### Which biaxial strain in the (0001) plane brings PBr3 (P6_3) to the wanted strain normal to the plane?

We look for the biaxial strain in the (0001) plane at which the strain normal to the plane of PBr3 (P6_3) reaches -1.30 %, within 0.10 %, and answer this with r2SCAN+D3(BJ) calculations in GPAW 26.7.0. At present the workflow accepts just the settings -1, -0.5, +0.5 and +1 %.

The first result is 0.53 %, at -0.5 %. The last run leaves the value too high. It is known that a crystal that is stretched in a plane usually gets thinner across it. Accordingly, the next run takes +1 %, giving -1.28 %. The value is close enough to -1.30 %, so no further runs follow.